Among 11 crystals of two elements, we search for one whose mean nearest-neighbour distance is 2.66 Å within 0.03 Å. The candidates are calculated one by one with PW91, using SIESTA. Each candidate's mean atomic mass is already available and is shown in the table.

```
candidate  structure  mean atomic mass (u)
PtRu2      CdI2 type                132.41
FePd       CsCl type                 81.13
NaF        CsCl type                 20.99
AlP         wurtzite                 28.98
CO2           P6_222                 14.67
PtRh          P4/nmm                149.00
NbO2          rutile                 41.63
TiO2              P1                 26.62
V3Ga            Cmmm                 55.64
La2O3          P-3m1                 65.16
SrH2            Pnma                 29.88
```

To choose among the candidates, we relied on a trend seen in earlier results for crystals of two elements: a higher mean atomic mass mostly comes with a larger mean nearest-neighbour distance.

We start with V3Ga, which gives 2.61 Å. The last result falls short, so we go to FePd, where the mean atomic mass is higher (81.13 u). The calculation gives 2.64 Å. This is the crystal we were looking for, so the search ends here.